AlInCO (P3m1): finding the biaxial strain in the (0001) plane that gives a chosen mean nearest-neighbour distance

For AlInCO (P3m1), the mean nearest-neighbour distance depends on the biaxial strain in the (0001) plane. Runs with PBEsol in VASP 6.6.1 are used to find where it equals 1.9773 Å, within 0.0009 Å. Runs are possible at -2.4, -1.2, 0, +1.2 and +2.4 % and at no other setting.

Starting at +2.4 %, we obtain 1.9952 Å. The value so far is too high. It is known that stretching a crystal usually moves its atoms apart. The next setting is therefore +1.2 %, on the side this points to. It gives 1.9914 Å. By a linear estimate, the target lies at about -3.3 %. The closest setting we can use is -2.4 %, which gives 1.9768 Å. This value is close enough to the target of 1.9773 Å. No further run is needed.

The following table gathers the runs just described. Their order is the order of execution.

```
strain (%)  mean nearest-neighbour distance (Å)
2.4                                      1.9952
1.2                                      1.9914
-2.4                                     1.9768
```